We search 10 crystals that contain cadmium for a crystal whose effective electron mass is 0.181 mₑ to within 0.004 mₑ. Each candidate is calculated separately with GLLB-SC, using GPAW 26.7.0. All calculations start from structures previously relaxed with PBE.

The following table collects the minimum direct gap of the candidates, as obtained in earlier calculations.

\begin{tabular}{lr}
\hline
candidate & minimum direct gap (eV) \\
\hline
Cd3HgS4 (P3m1) & 1.4 \\
MgZn2Cd3S6 (P3m1) & 2.8 \\
Mg2CdHgTe4 (Cm) & 1.8 \\
Cd5PbSe6 (P3m1) & 1.8 \\
Cd2SeSO8 (Amm2) & 4.6 \\
MgCd2HgSe4 (Pmm2) & 1.3 \\
Zn2CdHg3S6 (P3m1) & 0.9 \\
MgCd2Se2S (Imm2) & 2.5 \\
ZnCd3Se4 (Cm) & 1.4 \\
Zn2Cd4Te3Se3 (Cm) & 1.1 \\
\hline
\end{tabular}

For crystals that contain cadmium, earlier results suggest that the effective electron mass is mostly larger where the minimum direct gap is larger. We use this as a guide.

The search begins with ZnCd3Se4, for which the effective electron mass is 0.098 mₑ.

This is too low, so we move to a crystal with a larger minimum direct gap: MgCd2Se2S, with 2.5 eV. It gives 0.180 mₑ.

This crystal meets the target within the tolerance, and no further candidates need to be checked.